We look for the pressure at which Na2Te (antifluorite) has a maximum zone-centre phonon frequency without LO shift of 198.53 cm⁻¹, within 3.00 cm⁻¹. All runs use PBEsol in VASP. Calculations can be run at 0, 1.5, 3, 4.5 and 6 GPa and at no other settings.

The first result, at 0 GPa, is 157.34 cm⁻¹. Result of the first run: too low, at the end of the range of settings. The search therefore continues on the one remaining side, with 1.5 GPa, which gives 164.13 cm⁻¹.

Right direction, too short a step. We continue to 3 GPa and get 184.69 cm⁻¹. A linear estimate from the last two runs puts the target near 4.0 GPa. We run at 4.5 GPa, the closest available setting, and get 200.43 cm⁻¹. This is within tolerance of the target, so the search ends.

Summary of all runs so far, in the order they were made:

| pressure (GPa) | max. phonon at Γ, no LO shift (cm⁻¹) |
|---|---|
| 0 | 157.34 |
| 1.5 | 164.13 |
| 3 | 184.69 |
| 4.5 | 200.43 |